Among 15 crystals that contain tin, the search is for a crystal with a net spin moment per atom of 0.79 μB, within 0.04 μB, and the candidates are taken one by one and calculated with r2SCAN using VASP. Earlier calculations have already provided the mean nearest-neighbour distance for every candidate, and these values are collected below.

| candidate | mean nearest-neighbour distance (Å) |
|---|---|
| MnSnO3 (R-3) | 2.0626 |
| InCuSnO4 (Imma) | 2.0604 |
| MnPd2Sn (Heusler) | 2.7695 |
| CuSnO3 (R-3) | 2.0448 |
| MnRu2Sn (Heusler) | 2.6861 |
| MnNi2Sn (Heusler) | 2.6071 |
| MnNiRhSn (F-43m) | 2.6723 |
| MnCu2SnTe4 (I-42m) | 2.6286 |
| FeRu2Sn (Heusler) | 2.6804 |
| Fe2SnPb3 (Fmm2) | 2.8699 |
| MnTl4SnF12 (R-3m) | 2.1414 |
| MnPt2Sn (Heusler) | 2.7803 |
| CoCu2SnS4 (Fmm2) | 2.3039 |
| VSnO4 (Cmmm) | 1.9452 |
| VSnO4 (Pnc2) | 1.9007 |

For crystals that contain tin, earlier results indicate that a larger mean nearest-neighbour distance mostly comes with a larger net spin moment per atom. This relation is used to direct the search.

The first crystal calculated is MnSnO3, which gives 0.00 μB.

The result is too low, so a candidate with a larger mean nearest-neighbour distance is needed, and MnCu2SnTe4, at 2.6286 Å, gives 0.62 μB.

From a straight line through the last two results, the target should correspond to a mean nearest-neighbour distance of roughly 2.7838 Å, and the nearest remaining candidate, MnPt2Sn with 2.7803 Å, gives 1.09 μB.

A straight line through the last two results puts the target at a mean nearest-neighbour distance of about 2.6835 Å. Among the remaining candidates, MnRu2Sn comes nearest, with 2.6861 Å, and it gives 0.80 μB.

This crystal is therefore the one that was sought, and the search ends here.